I wanted to find the biaxial strain in the (001) plane at which AlAs (zinc blende) has a maximum zone-centre phonon frequency without LO shift of 364 cm⁻¹ (tolerance 1 cm⁻¹), so I ran UPET with PET-OMat-S at several settings. Runs are possible only at -3, -2, -1 and 0 %.

I began with 0 %, which gave 347 cm⁻¹.
The value from my first run was too low, and that run had used the last setting available in that direction. That left one side only, so I tried -2 % and got 359 cm⁻¹.
Following a straight line through the last two results, I expected the target near -2.8 %. So I tried -3 %, the nearest setting, and got 364 cm⁻¹.
That falls within the tolerance, so I did not need further runs. It took three runs in all.